Which of 12 crystals of three elements has a formation energy of -0.6150 eV/atom, within 0.1000 eV/atom? The formation energy is calculated for one candidate at a time with r2SCAN in VASP. Before the search begins, the mean nearest-neighbour distance of each candidate is taken from earlier calculations and listed in the table that follows.

| candidate | structure | mean nearest-neighbour distance (Å) |
|---|---|---|
| Zn5Te4S | R3m | 2.5490 |
| Sr2CuO4 | I4/mmm | 2.0872 |
| HfGeO4 | P4/mmm | 2.1115 |
| KMnH3 | cubic perovskite | 2.1342 |
| Zr3HfAl12 | Amm2 | 2.8224 |
| Ta4SiC3 | P6_3/mmc | 2.2651 |
| VSiO4 | I4_1md | 1.7782 |
| BaGeF6 | R-3m | 1.9304 |
| Ga2AsP | P-4m2 | 2.3926 |
| Au3BiTe4 | C2/m | 2.8052 |
| CoPdSi4 | P4/mmm | 2.3381 |
| NaHgBr2 | R-3m | 3.0120 |

The choice of candidates is guided by earlier results for crystals of three elements: there, a larger mean nearest-neighbour distance mostly comes with a higher formation energy.

The first candidate is Sr2CuO4, with a calculated formation energy of -2.0507 eV/atom. The last result falls short of the target, so Zn5Te4S is calculated next, with a larger mean nearest-neighbour distance of 2.5490 Å. It gives -0.6024 eV/atom. With this result inside the tolerance, the crystal is identified, and the workflow stops after two runs.